# Finding the pressure that gives Al2B2PN3 (Pmm2) the wanted volume per atom

Here the target is a volume per atom of 12.55 Å³ for Al2B2PN3 (Pmm2), within 0.03 Å³, and the quantity we vary is the pressure. Calculations are done with rev-vdW-DF2 in VASP. Keep in mind that calculations are available only at 0, 0.5, 1 and 2 GPa, so the answer has to be one of these settings.

At 1 GPa, the first calculation yields 12.19 Å³.

So far the result is too low. Recall that pressure lowers the volume per atom. Following that, we try 0 GPa next and obtain 12.55 Å³. The result lies within the tolerance, and we are done.